Target change in volume per atom within copper-doped crystals

Target: a change in volume per atom of -0.85 % within 0.04 %, among 10 copper-doped crystals. Each candidate is calculated in turn with EAM in LAMMPS.

From previous calculations, the candidates have the following distances to the site's neighbours:

| candidate | crystal structure | defect | mean distance to neighbours (Å) |
|---|---|---|---|
| CoNi2 | I4/mmm | Cu-doped, cell of 27 atoms | 2.5053 |
| FeCo | R-3m | Cu-doped, cell of 32 atoms | 2.5351 |
| Fe3Pt | Cu3Au type | Cu-doped, cell of 32 atoms | 2.5514 |
| Al3Ag | Cmmm | Cu-doped, cell of 32 atoms | 2.8203 |
| AuPt | WC type | Cu-doped, cell of 36 atoms | 2.7870 |
| Al4Ag3 | I4/mmm | Cu-doped, cell of 35 atoms | 2.8423 |
| TaCo2 | cubic Laves | Cu-doped, cell of 24 atoms | 2.4019 |
| ZrFe2 | cubic Laves | Cu-doped, cell of 24 atoms | 2.4499 |
| Pd | fcc | Cu-doped, cell of 27 atoms | 2.7313 |
| Ni7Pt | Fm-3m | Cu-doped, cell of 32 atoms | 2.5152 |

In earlier results for copper-doped crystals, distances to the site's neighbours and changes in volume per atom mostly move in opposite directions: a larger distance to the site's neighbours usually means a smaller change in volume per atom. This guides the choice.

The first candidate, Cu-doped CoNi2, gives 0.19 %. The result is too high, which points to a larger distance to the site's neighbours. The next candidate is therefore Cu-doped Al4Ag3, with a distance to the site's neighbours of 2.8423 Å, and it gives -0.82 %. This crystal is the one looked for, and the search ends here.